Looking among crystals of space group I2_12_12_1 for one with a given effective electron mass

Among 10 crystals of space group I2_12_12_1, I looked for one with an effective electron mass of 0.09 mₑ (within 0.02 mₑ), calculating the candidates one after another with r2SCAN in GPAW.

Here are the values of band gap for the candidates, all from earlier calculations:

```
candidate  band gap (eV)
MgGeAsP              1.6
AlBAs2               1.2
AlAgSeS              2.1
ZnSiSbAs             0.7
MgSiSbAs             1.0
ScAgTeS              1.4
InAgTeS              0.7
SnSeS                2.0
GeSeS                2.2
GaAgTeS              1.1
```

For crystals of space group I2_12_12_1, earlier results show that the effective electron mass is mostly larger where the band gap is larger, so the search follows that trend.

1. The search begins with MgGeAsP, for which the effective electron mass is 0.40 mₑ.
2. Being too high, this calls for a candidate with a band gap that is smaller. MgSiSbAs, at 1.0 eV, gives 0.20 mₑ.
3. That is too high, so the next candidate should have a band gap that is smaller: ZnSiSbAs, with 0.7 eV. It gives 0.10 mₑ.

This crystal fits the requirement, so no further candidates need to be checked.